To find the biaxial strain in the (001) plane at which the mean nearest-neighbour distance of RbI (CsCl type) comes to 3.792 Å (within 0.004 Å), I did a series of r2SCAN calculations with GPAW. Only -2, -1, 0, +1 and +2 % are available as settings for these runs.

Starting at 0 %, the calculation gave 3.834 Å. With the current value too high, and given that stretching a crystal usually moves its atoms apart, the sensible next step was −1 %. It produced 3.813 Å.

A linear estimate from the last two runs gives about −2.0 %. Running at −2 %, the nearest setting available, gave 3.793 Å. With that, the target of 3.792 Å is met within the tolerance, and the search is done.